The question was at which share of Cd replaced by Zn the density of CdCuAg (Imma) reaches 9.02 g/cm³, to within 0.05 g/cm³. I've tried to answer it with PET-OMAD-S calculations in UPET. I should mention that I'm limited to 0, 25, 50, 75 and 100 %, and runs at any other setting aren't possible.

I started at 0 %, which gave 9.62 g/cm³. The first run used a setting at one end of the range, and its result was too high. That leaves only the settings on one side, so I tried 50 % next, which gave 9.14 g/cm³.

The change was in the right direction, only too small. The next run, further on at 100 %, gave 8.68 g/cm³. The results at 50 % and 100 % bracket the target, so I went to 75 %, between them, and obtained 8.91 g/cm³. So the search ends without a match. The target, 9.02 g/cm³, falls between the results for the neighbouring settings 50 % and 75 %, and neither is within the tolerance. The closest result is 8.91 g/cm³, for 75 %. On a straight line between the two, the target would be met at about 63 %.